The strain along [0001] under uniaxial stress is adjusted until the mean nearest-neighbour distance of NbMoN2 (P-3m1) lies within 0.0009 Å of 2.2176 Å. Each run uses MACE-MPA-0 as implemented in MACE. Each calculation must use one of the settings 0, +1, +2 and +3 %. Settings outside this list are not available.

At 0 %, the result is 2.1987 Å. It is known that stretching a crystal usually moves its atoms apart. With the current value too low, this fixes the side on which the next setting lies. The run at +2 % gave 2.2107 Å. A linear estimate from the last two results points to about +3.1 %. The run at +3 %, the closest available setting, gives 2.2172 Å. With this result, the target of 2.2176 Å is met within the tolerance. The search is complete.